**Adjustment of strain along [0001] under uniaxial stress to reach a chosen density for Ru3Mo2 (P3m1)**

At which strain along [0001] under uniaxial stress the density of Ru3Mo2 (P3m1) reaches 11.53 g/cm³, within 0.01 g/cm³, is determined below by a series of PBEsol calculations in VASP. The available runs are restricted to the settings -0.75, 0, +0.75 and +1.5 %.

Starting at 0 %, the calculation returns 11.62 g/cm³. It is known that stretching a crystal usually lowers its density. With the present value too high, the appropriate next setting is +0.75 %, and it gives 11.58 g/cm³. From the last two runs, a linear estimate puts the target at approximately +1.69 %. The next run is therefore at +1.5 %, the nearest setting available, and gives 11.53 g/cm³. The target of 11.53 g/cm³ is reached at +1.5 %, where the result is 11.53 g/cm³, after three runs.

The following table summarises every run in the order in which it was carried out.

| strain (%) | density (g/cm³) |
|---|---|
| 0 | 11.62 |
| 0.75 | 11.58 |
| 1.5 | 11.53 |